To find the biaxial strain in the (0001) plane that brings the mean nearest-neighbour distance of K4HgP2 (R-3m) to 2.906 Å within 0.001 Å, runs with MACE-MPA-0 in MACE 0.3.16 are made at several settings. Runs could be performed at 0, +0.8, +1.6 and +2.4 % and at no other settings.

A first calculation at 0 % gives 2.899 Å. The value so far was too low. Since stretching a crystal usually moves its atoms apart, the next run moved to +0.8 %, which gave 2.903 Å. Drawing a straight line through the last two results puts the target near +1.40 %, so the next run is at +1.6 %, the closest setting available. It gives 2.906 Å. That result is within the tolerance, and no further runs were needed.